Using PBEsol in VASP 6.6.1, we search for the strain along [0001] under uniaxial stress that gives Hf4NbCrN6 (P-3m1) a density of 12.22 g/cm³, within 0.01 g/cm³. At settings other than -1.2, 0, +1.2 and +2.4 %, no runs could be done.

At +1.2 %, the first calculation gives 12.16 g/cm³. Up to this point the value was too low. It is known that stretching a crystal usually lowers its density, so the search moved to −1.2 % and obtained 12.28 g/cm³. From a straight line through the last two runs, the target should be reached near 0.0 %. The run at 0 %, the nearest available setting, gives 12.22 g/cm³. This is within the tolerance, so the search ended after three runs.